Of 11 crystals that contain platinum, one is sought whose transverse speed of sound comes to 2.256 km/s, within 0.040 km/s. Each candidate is calculated in turn with r2SCAN in the unnamed code. From earlier calculations, the candidates have the following values of volume per atom:

```
candidate,structure,volume per atom (Å³)
CuPtIrRu,P3m1,13.859
Al2Ni3Pt3,Fmmm,13.005
TaAg2Pt2,Cm,16.216
Pt2RhIr,P3m1,14.678
ZnPt,P4/mmm,14.152
PtWGe2,Heusler,15.071
AlCuPt2,P3m1,14.192
LaPtBi,half-Heusler,27.835
PtPb,NiAs type,22.296
InPt3,Cu3Au type,16.168
VPt2,Immm,14.404
```

Earlier results for crystals that contain platinum show that those with a larger volume per atom mostly have a lower transverse speed of sound. This guides the choice among the candidates.

1. Starting with PtWGe2, the result is 2.196 km/s.
2. The value is too low. With a smaller volume per atom of 14.404 Å³, VPt2 is next and gives 2.692 km/s.
3. The result is too high. A crystal with a larger volume per atom follows, Pt2RhIr at 14.678 Å³, and gives 2.233 km/s.

This is the crystal that was looked for, and the search stops here.